We calculate the Fermi velocity of PtMo (Pmma) with PBEsol in FLEUR MaX-R8.1 at several values of the biaxial strain in the (010) plane, and stop when it reaches 4.010 ×10⁵ m/s within 0.010 ×10⁵ m/s. We restrict the search to 0, +0.75, +1.5 and +2.25 %, since the setup allows runs at these settings only.

The first run, at +0.75 %, gives 3.880 ×10⁵ m/s.

We are below the target, but one result cannot show the direction. A second run at +2.25 % gives 4.005 ×10⁵ m/s.

That meets the tolerance, and the search for 4.010 ×10⁵ m/s ends here.